# Finding a wanted Young's modulus among crystals of two elements

Which of 14 crystals of two elements has a Young's modulus of 161.8 GPa, within 7.0 GPa? I calculate the Young's modulus with MEAM in LAMMPS, one candidate at a time.

I start from the mean nearest-neighbour distance of each candidate, known from earlier calculations:

| candidate | structure | mean nearest-neighbour distance (Å) |
|---|---|---|
| Mn3Fe5 | Im-3m | 2.4937 |
| Mn3Co5 | Im-3m | 2.4472 |
| Ni3Pd2 | Immm | 2.5286 |
| Co4Pd | I4/mmm | 2.5170 |
| CuPd3 | Cu3Au type | 2.6921 |
| Al3Co | P4/mmm | 2.5841 |
| Ni4Pd | C2/m | 2.5001 |
| Co3Cu | Cu3Au type | 2.5251 |
| Pd4Mo | I4/m | 2.7487 |
| LiMg2 | P-62m | 3.1157 |
| Co4Pd | Cmcm | 2.4773 |
| FePd3 | Pmmm | 2.7167 |
| Ni3Pd | Pmmm | 2.5128 |
| FeCo3 | P-3m1 | 2.4916 |

For crystals of two elements, earlier results suggest that the Young's modulus is mostly lower where the mean nearest-neighbour distance is larger. I let this guide the search.

The first candidate is Co3Cu. Its Young's modulus comes out as 208.2 GPa.

Since the value is too high, I choose a crystal with a larger mean nearest-neighbour distance, namely CuPd3 at 2.6921 Å. Its result is 138.6 GPa.

Fitting a straight line through the two latest results, I estimate a mean nearest-neighbour distance of about 2.6364 Å. No remaining crystal is closer than Al3Co, with 2.5841 Å, which gives 130.2 GPa.

With Al3Co the value moved the wrong way, which shows that the mean nearest-neighbour distance is not the only thing that matters. The search goes on. To bring the value up, I go to a crystal with a smaller mean nearest-neighbour distance: Ni3Pd2 (2.5286 Å). It gives 168.0 GPa.

This crystal meets the requirement, so no further candidates need to be checked.